I want to find, among 11 crystals that contain cadmium, one with an effective electron mass of 0.353 mₑ, within 0.010 mₑ. I compute the candidates one after another with mBJ in VASP 6.6.1. I took the crystal structures from a previous relaxation with PBEsol.

For each candidate the minimum direct gap is available from earlier calculations and is listed here.

```
candidate    structure  minimum direct gap (eV)
Cd4SiGeO8         P3m1                    3.361
Cd2HgTe2Se        P3m1                    0.758
SrCdS2O8          Amm2                    6.573
Al3InCd2Se8         C2                    2.672
MgZn2CdO4           Pm                    2.528
Mg3Cd5O8          P3m1                    1.587
KCdP            P4/nmm                    1.877
ZnCd4Te5           R3m                    1.828
Mg2ZnCdO4         R-3m                    3.424
Cd4Te2SeS         P3m1                    1.391
MgCdSn2O6           R3                    3.715
```

I guide the choice by a trend seen in earlier results for crystals that contain cadmium: those with a larger minimum direct gap mostly have a larger effective electron mass. I begin with KCdP and obtain an effective electron mass of 0.325 mₑ. Too low. The next candidate has a larger minimum direct gap: MgZn2CdO4 (2.528 eV). The result is 0.362 mₑ. The result is close enough to 0.353 mₑ, so this crystal is my answer.